This search asks at which biaxial strain in the (001) plane the band gap of TiSn2Pb3O9 (Pm) reaches 2.65 eV, within 0.01 eV. HSE03 calculations in VASP answer it. All structures use geometries that PBEsol relaxed beforehand. A run is possible at -0.8, 0, +0.8 and +1.6 %, and at no setting in between or beyond.

At -0.8 %, the first calculation yields 2.87 eV. A value that is too high at the outermost setting leaves only one direction open. The search therefore tries 0 % next and obtains 2.85 eV.

The value moves toward the target without reaching it. We continue to +1.6 % and obtain 2.65 eV. This value falls within the tolerance of the target, so the search ends here after three runs.